Finding the pressure that gives LaAl2BiO6 (P4_2/mcm) a chosen band gap

The aim here is a band gap of 3.10 eV for LaAl2BiO6 (P4_2/mcm), to within 0.01 eV, by adjusting the pressure. Each trial is a calculation with PBE+D3 in VASP. The crystal structures used here had been relaxed beforehand with a different method, PBEsol. It helps to keep in mind that the calculations cover just 0, 4, 8, 12 and 16 GPa, and nothing beyond these settings.

The first run, at 0 GPa, gives 2.93 eV. The first run already used a setting at one end of the available range, and its result came out too low. That leaves only settings on one side to try, so the next run uses 4 GPa. It gives 2.99 eV. A linear estimate from the last two runs puts the target near 11.3 GPa. The nearest setting we can use is 12 GPa, and it yields 3.07 eV. A straight line through the last two runs reaches the target at about 15.0 GPa. The nearest available setting is 16 GPa, which gives 3.10 eV. That result lies within the tolerance, and the search ends here, after four runs.